At what strain along [0001] under uniaxial stress does the uniaxial stress of Ti2SnC (P6_3/mmc) come to -5.45 GPa, within 0.50 GPa? To find out, we ran r2SCAN calculations in the unnamed code at several settings. Because runs can only be done at -2, -1, +1 and +2 %, the question has to be settled at one of these settings.

Starting from -1 %, the result is -2.56 GPa.

Our current value is too high. Physics points the way here: more stretching needs more tensile stress. Following that, we moved to -2 % and obtained -5.24 GPa. This meets the tolerance, and the search is finished.